Candidates are calculated one after another until one has a surface energy of 0.34 J/m², within 0.02 J/m². The pool holds 13 films that contain strontium. The method is PBEsol in VASP 6.6.1.

Earlier calculations provide the mean nearest-neighbour distance for all candidates. The table gives them.

```
candidate        crystal structure    film  mean nearest-neighbour distance (Å)
BaSrTiSnO6(100)                I-4   5.7 Å                               2.0183
Sr2Si(110)                    Pnma   4.3 Å                               3.0935
NaSrAs(10-10)                P-62m  13.5 Å                               2.9949
SrCd(110)                CsCl type  14.0 Å                               3.3720
Sr2TiO4(001)                I4/mmm  12.5 Å                               2.1207
SrHfBiSb(11-20)                R3m   6.4 Å                               2.9651
SrAl4(100)                  I4/mmm   4.4 Å                               2.8095
BaSrBi(100)                   Imm2   5.1 Å                               3.3916
SrCO3(001)                    Pnma  16.8 Å                               1.5395
SrCaN(110)                    P2/m  12.6 Å                               2.3994
SrZrO3(100)                   Pnma   5.8 Å                               2.0789
SrCuO2(001)                   Cmcm   3.9 Å                               1.9762
SrZn2Sb2(10-11)              P-3m1  10.4 Å                               2.7635
```

The choice of candidate follows a rule for films that contain strontium. In earlier results, a larger mean nearest-neighbour distance mostly came with a lower surface energy. The first candidate is SrZrO3(100). Its surface energy comes out as 1.13 J/m². This is above the target. The next candidate should have a larger mean nearest-neighbour distance. The choice is BaSrBi(100) (3.3916 Å), which gives 0.35 J/m². This crystal meets the target of 0.34 J/m². The search ends here.